**The mean nearest-neighbour distance of Li2NbBiO6 (R-3) as a function of biaxial strain in the (0001) plane**

This section determines the biaxial strain in the (0001) plane at which Li2NbBiO6 (R-3) attains a mean nearest-neighbour distance of 1.994 Å, within 0.001 Å, using PBEsol calculations carried out in VASP. Calculations are available at 0, +0.8, +1.6 and +2.4 % and at no other settings.

The search opens with a run at 0 %, which gives 1.972 Å. With the current result too low, the next step follows from the fact that stretching a crystal usually moves its atoms apart. That step is +0.8 %, and its value is 1.984 Å. According to a straight line through the two most recent results, the target lies at about +1.47 %. Since the nearest setting available is +1.6 %, the next run is made there and gives 1.994 Å. Here the result agrees with the target of 1.994 Å to within the tolerance, and the search closes after three runs.

All runs described above are collected in the following table, in the order in which they were carried out.

\begin{tabular}{lr}
\hline
strain (\%) & mean nearest-neighbour distance (Å) \\
\hline
0 & 1.972 \\
0.8 & 1.984 \\
1.6 & 1.994 \\
\hline
\end{tabular}